Calculations with PBE, run in GPAW, were used to find the biaxial strain in the (001) plane that brings the density of LiZrCuS3 (Cmcm) to 3.736 g/cm³, allowing a deviation of 0.007 g/cm³. Calculations for this entry are available only at 0, +0.75, +1.5 and +2.25 %.

Starting at 0 %, the calculation gives 3.885 g/cm³.

So far the result is too high. It is known that stretching a crystal usually lowers its density, so +1.5 % is the natural next step, and it gives 3.786 g/cm³.

By a linear estimate from the last two runs, the target should lie near +2.26 %. Using the closest available setting, +2.25 %, gives 3.738 g/cm³.

The result lies within the allowed deviation from the target, so the search ends after three runs.